# Biaxial strain in the (0001) plane and the strain normal to the plane of Al5Ir (R-3c)

Using SIESTA 5.4.2 with RPBE, runs for Al5Ir (R-3c) at different values of biaxial strain in the (0001) plane are made until the strain normal to the plane comes within 0.200 % of -0.970 %. We can run at -1.6, -0.8, +0.8 and +1.6 %, with nothing in between.

First run at -1.6 %: 1.651 %. With the value too high and the fact that a crystal that is stretched in a plane usually gets thinner across it, +0.8 % is the next setting to run. It yields -0.933 %. That is within tolerance, so the search stops here.